# Tuning the in-plane stress of Ta3Ga2 (P4/mbm) through the biaxial strain in the (110) plane

The aim is to find the biaxial strain in the (110) plane at which Ta3Ga2 (P4/mbm) has an in-plane stress of 2.7 GPa, to within 0.7 GPa. The runs use PBE in VASP. Keep in mind that runs are restricted to -2, -1, +1 and +2 %.

A first run at -1 % comes out at -3.6 GPa.

The value so far is too low. Since more stretching needs more tensile stress, the next setting to try is +1 %. It gives 3.2 GPa.

Good enough. The search is finished.

If exactly 2.7 GPa is wanted, interpolation between runs points to about +0.85 %.